A search through crystals of 5 elements for a specific band gap

We have 11 crystals of 5 elements and want the one whose band gap is 1.850 eV, give or take 0.100 eV. Each candidate is calculated separately with revPBE in SIESTA.

Previous calculations have already provided the volume per atom of all candidates, as shown here:

```
candidate,structure,volume per atom (Å³)
BaCo2SbAsO8,R3,14.8
YZn2InSi2N6,P1,12.7
Al3In3Co2CuAu,Pm,18.0
BaCo2AsPO8,R3,13.3
Al8CoNiCu4Pt2,Fmm2,13.5
ScAlGaInO6,Cm,12.5
KNaTaNbO6,Pmmm,13.0
ZrHfTiPb3O9,P3m1,14.3
BaSrZrTiO6,Pmmm,14.0
GaInP2N4O2,P1,13.2
NaLiTaNbO6,R3,12.0
```

Among crystals of 5 elements, a larger volume per atom has mostly gone together with a smaller band gap in earlier results, and we can use that to pick candidates. The first candidate is BaCo2SbAsO8, and its band gap comes out at 0.000 eV. The result is below the target, so I moved to a crystal with a smaller volume per atom, namely YZn2InSi2N6 (12.7 Å³). That gives 1.795 eV. So this crystal is the one, found after two runs.